## Tuning the density of Mg5HgTe5S (Cm) by share of Te replaced by Se

Looking for the share of Te replaced by Se that gives Mg5HgTe5S (Cm) a density of 3.92 g/cm³ (within 0.02 g/cm³). Using PBEsol in SIESTA 5.4.2. We can compute at 0, 40, 60, 80 and 100 % and at no other settings.

Initial setting 0 %. Got 4.29 g/cm³.

Too high at the first run, which sat at the edge of the settings. So we can only go one way. The next run uses 40 %. Result: 4.18 g/cm³.

Right direction, not far enough. Next: 60 %. It gives 4.10 g/cm³.

Still short of target. Pushed on to 100 %. Result is 3.92 g/cm³.

The result is within the tolerance. The search is finished after four runs.